Calculations with G0W0@PBE in ABINIT 10.8.3 are performed on one candidate at a time to find which of 9 crystals that contain fluorine has a band gap of 10.88 eV, within 0.30 eV. The geometries used here had been obtained beforehand by relaxation with PBE.

The following table gives the mean atomic mass of every candidate, which is known in advance.

```
candidate	structure	mean atomic mass (u)
LiF	rock salt	13.0
CsHgF3	cubic perovskite	78.1
BiF3	Fm-3m	66.5
ScTaN2F2	P-4m2	48.7
RbF	zinc blende	52.2
SrF2	fluorite	41.9
MgF2	rutile	20.8
ScF3	ReO3 type	25.5
KCdF3	cubic perovskite	41.7
```

Among crystals that contain fluorine, a higher mean atomic mass has been found in earlier results to go mostly with a smaller band gap, and the selection was guided accordingly.

1. For LiF, the first crystal calculated, the band gap comes out as 13.30 eV.
2. This result is too high, so a crystal with a higher mean atomic mass is taken next: ScF3, with a mean atomic mass of 25.5 u. It gives 10.92 eV.

The target of 10.88 eV is reached within the tolerance, and the search was completed after two runs with this crystal.